**Looking through crystals of three elements for a suitable maximum zone-centre phonon frequency without LO shift**

The question here is which of 13 crystals of three elements has a maximum zone-centre phonon frequency without LO shift of 320.7 cm⁻¹, within 30.0 cm⁻¹. The maximum zone-centre phonon frequency without LO shift is calculated one candidate at a time with PET-MAD-S 1.6 in UPET. For each candidate, the mean nearest-neighbour distance has been calculated before, and the values are given in the table below.

| candidate | mean nearest-neighbour distance (Å) |
|---|---|
| MgPb2S3 (P-3m1) | 2.846 |
| NaZn3Al (P6/mmm) | 2.645 |
| InAuPd2 (P-3m1) | 2.757 |
| AlBN2 (R3m) | 1.642 |
| LiNbO3 (R3m) | 1.894 |
| Mo2SiC (R-3m) | 2.257 |
| AgAu2Pt (F-43m) | 2.815 |
| Cu3BiP (P-6m2) | 2.296 |
| CsRbCl2 (P4/mmm) | 3.473 |
| CuAgBr2 (R3m) | 2.502 |
| SnSiO4 (I-4) | 1.676 |
| GeSnTe2 (R-3m) | 3.054 |
| ZrTi3Si4 (P2_1/m) | 2.499 |

For crystals of three elements, previous calculations suggest that a larger mean nearest-neighbour distance usually goes together with a smaller value of the maximum zone-centre phonon frequency without LO shift. The search made use of this trend.

The first calculation is for ZrTi3Si4 and gives 450.9 cm⁻¹. The value is too high. The next choice is therefore InAuPd2, which has a larger mean nearest-neighbour distance of 2.757 Å, and its result is 211.4 cm⁻¹. A linear estimate points to a mean nearest-neighbour distance of about 2.639 Å. Among the remaining crystals, NaZn3Al is closest (2.645 Å). For it, 320.3 cm⁻¹ is found. This matches the target of 320.7 cm⁻¹ within the tolerance, so the search among the crystals ends here.